For ZnCO3 (R-3c), I searched for the biaxial strain in the (10-10) plane that gives a volume per atom of 10.18 Å³ within 0.04 Å³, using calculations with PET-OMat-S in UPET 0.3.1. The settings available to me were -3, -1.5, 0, +1.5 and +3 %, and no others.

I began with a run at 0 %, which gave 9.81 Å³.

Because stretching a crystal usually gives it more volume, and my value was too low, I tried +1.5 % next and obtained 10.01 Å³.

A straight line through the last two runs reaches the target at about +2.8 %. The nearest setting I could use was +3 %, and it gave 10.20 Å³.

That is close enough to the target of 10.18 Å³, and the search ended after three runs.

I have collected every run in the following table, keeping the order in which they were done.

```
strain (%)  volume per atom (Å³)
0                           9.81
1.5                        10.01
3                          10.20
```